This section determines the share of Al replaced by Sc that gives Al3GaIn2N6 (P31m) a mean nearest-neighbour distance of 2.0683 Å, within 0.0060 Å, from PBE calculations in VASP 6.6.1. The available settings are limited to 0, 33.3, 66.7 and 100 %.

Our starting point is 33.3 %, with a result of 1.9757 Å.

The value falls short of the target. To find the direction, we run a second calculation at 100 %, which gives 2.0682 Å. The result meets the target of 2.0683 Å within the tolerance, so the search stops after two runs.